Tuning the volume per atom of GaSb (zinc blende) by pressure

Runs with PET-OMAD-S in UPET 0.3.1 determine at which pressure the volume per atom of GaSb (zinc blende) comes to 26.954 Å³, within 0.100 Å³. Runs are possible only at the following settings: 0, 1, 2, 3 and 4 GPa.

At 0 GPa the result is 28.513 Å³.

So far the result is too high, and because pressure lowers the volume per atom, the search moves to 1 GPa: 27.952 Å³.

A straight line through the last two runs reaches the target at about 2.8 GPa. The nearest available setting, 3 GPa, gives 26.993 Å³.

This meets the target within the tolerance. The search ends after three runs.